# A worked search: the elastic constant C11 of crystals that contain gallium

In this example we had 10 crystals that contain gallium and wanted to find one with an elastic constant C11 of 83.5 GPa, within 7.0 GPa. We calculated the elastic constant C11 with PET-OMat-S in UPET 0.3.1, one candidate at a time.

The formation energy of each candidate was already known from earlier calculations. We listed these values in the table below.

```
candidate	structure	formation energy (eV/atom)
TaGaSi	P3_212	-0.264
Mn6GaBi	P-6m2	0.222
AlGa4As5	R3m	-0.361
Ga4In2As3P3	P3m1	-0.277
AlGa2In3N6	P3m1	-0.310
Ga6InSb4As3	R3m	-0.168
Sc2Ga2InN5	R3m	-0.706
GaAgSi	half-Heusler	0.183
Ga8SbAs2P5	R3m	-0.329
MnGaNiPt	F-43m	-0.394
```

Our choice was guided by earlier results for crystals that contain gallium. In those, a higher formation energy had mostly come with a lower elastic constant C11.

We started with Sc2Ga2InN5. Its elastic constant C11 was 350.0 GPa.

The result was above the target. We therefore picked GaAgSi, with a higher formation energy of 0.183 eV/atom, and got 71.2 GPa.

The last value was too low, so we looked for a lower formation energy. With -0.168 eV/atom, Ga6InSb4As3 fit, and it gave 83.5 GPa.

Its result fell within the tolerance of the target, and we ended the search after three runs.